### Finding the pressure at which NaBr (rock salt) reached a chosen minimum direct gap

The aim of this part was to find the pressure at which the minimum direct gap of NaBr (rock salt) reached 5.825 eV, within 0.030 eV. To answer this, calculations were run with HSE06@PBE in GPAW 26.7.0. The atomic positions and cell shapes came from an earlier relaxation with r2SCAN. Calculations could be done only for the settings 0, 1.5, 3 and 4.5 GPa, and no values between or beyond these were available.

The first run, at 0 GPa, gave 5.310 eV. Since the first run had been at the end of the available settings and its value was too low, the remaining candidates all lay on one side. Running 3 GPa next gave 5.689 eV. The last two runs, joined by a straight line, pointed to about 4.1 GPa. Since the nearest available setting was 4.5 GPa, the run was made there. It gave 5.842 eV. This met the target of 5.825 eV within the tolerance, so the search was complete.